At which strain along [001] under uniaxial stress would the mean nearest-neighbour distance of Hf8N5 (P-4m2) come to 2.2069 Å, within 0.0008 Å? This was determined by PBEsol calculations in VASP. Calculations could be carried out only at 0, +1.2, +2.4 and +3.6 %.

The search began at 0 %, which gave 2.1919 Å. At this point the result was too low. It is known that stretching a crystal usually moves its atoms apart. The search therefore moved to +1.2 %, which gave 2.2029 Å. Since the last step had not gone far enough, the next run went on to +3.6 %. It gave 2.2090 Å. A straight line through the last two runs reached the target at about +2.8 %. The nearest setting available was +2.4 %, which gave 2.2070 Å. The tolerance was met at this point, and the search ended.